Among 12 crystals of space group Pmc2_1, one is sought whose mean nearest-neighbour distance is 2.499 Å within 0.040 Å. Calculations with PET-OMat-S in UPET are run on one candidate after another.

Already known for all candidates is the mean atomic mass, listed below.

| candidate | mean atomic mass (u) |
|---|---|
| TiWSi2 | 72.0 |
| AlBN2 | 16.5 |
| MnFeP2 | 43.2 |
| MnZnO2 | 38.1 |
| TaVGe4 | 87.1 |
| HfPtSi2 | 107.4 |
| Hg2SeS | 128.1 |
| CoNiSi2 | 43.4 |
| TiSiO4 | 23.3 |
| CoAgSiGe | 66.9 |
| VCo2WSi2 | 68.1 |
| B2PN | 16.7 |

The choice is guided by earlier results for crystals of space group Pmc2_1. There, crystals with a higher mean atomic mass mostly had a larger mean nearest-neighbour distance.

The search opens with CoNiSi2, whose mean nearest-neighbour distance is 2.279 Å. The last result sits below the target. Next comes CoAgSiGe, with its higher mean atomic mass of 66.9 u, and it gives 2.384 Å. Drawing a straight line through the last two results, the target should lie near a mean atomic mass of 92.6 u. The closest remaining candidate is TaVGe4 (87.1 u), which gave 2.618 Å. The linear estimate is a mean atomic mass of about 76.8 u. TiWSi2, whose mean atomic mass is 72.0 u, comes nearest and gives 2.489 Å. This is the one. No further candidates are needed.